**Screening films with (100) faces that contain phosphorus by ionisation energy**

The task is to find which of 13 films with (100) faces that contain phosphorus comes to an ionisation energy of 5.72 eV, allowing 0.04 eV. The candidates are calculated with PBEsol in Quantum ESPRESSO, one at a time. Earlier calculations give the band gap for every candidate, as shown in the following table.

| candidate | crystal structure | film | band gap (eV) |
|---|---|---|---|
| GaIn4As4P(100) | I-4m2 | 6.3 Å | 0.2 |
| AlGa4As4P(100) | Imm2 | 6.0 Å | 0.2 |
| In5SbP4(100) | I-4m2 | 8.5 Å | 0.7 |
| AlGa4P5(100) | I-4m2 | 7.7 Å | 1.1 |
| Al3AsP2(100) | – | 8 Å, As at the surface | 1.2 |
| Ga2InP3(100) | I-4m2 | 7.9 Å | 1.0 |
| AlGa2P3(100) | I-4m2 | 3.9 Å | 2.0 |
| Al2Ga2P2NCl3(100) | – | 10 Å, N at the surface | 2.1 |
| GaInP2(100) | Pmn2_1 | 10.0 Å | 1.0 |
| Al2GaP3(100) | Imm2 | 7.7 Å | 1.2 |
| Al4GaP5(100) | I-4 | 17.3 Å | 0.9 |
| Ga5P4N(100) | Imm2 | 3.7 Å | 2.0 |
| In5Sb3P2(100) | Imm2 | 6.6 Å | 0.3 |

For films with (100) faces that contain phosphorus, previous calculations suggest that a larger band gap usually goes together with a higher ionisation energy. The search made use of this trend.

1. Starting with In5SbP4(100), the ionisation energy comes out as 4.72 eV.
2. This is too low, so the next candidate has a larger band gap: Al2Ga2P2NCl3(100), with 2.1 eV. It gives 6.50 eV.
3. The value is too high. The next choice is therefore GaInP2(100), which has a smaller band gap of 1.0 eV, and its result is 5.26 eV.
4. Since the result is below the target, a crystal with a larger band gap is chosen next. This is AlGa2P3(100), whose band gap is 2.0 eV, and it gives 5.74 eV.

This is within the tolerance of the target, so this crystal is the one that was looked for.